**Finding the biaxial strain in the (0001) plane that gives YCuO2 (R-3m) a chosen density**

The aim is to find the biaxial strain in the (0001) plane at which YCuO2 (R-3m) has a density of 5.086 g/cm³, within 0.008 g/cm³. The runs use PBEsol in VASP. Runs can be made at 0, +0.8, +1.6 and +2.4 % only.

The search starts at +2.4 %. This gives 4.922 g/cm³. So far the value was too low. The search moved to +1.6 % because stretching a crystal usually lowers its density. This run gave 4.974 g/cm³.

The last two runs define a straight line. It meets the target at about -0.12 %. The next run is at 0 %, the nearest setting. The result is 5.081 g/cm³. The result lies within the tolerance. No further runs were needed.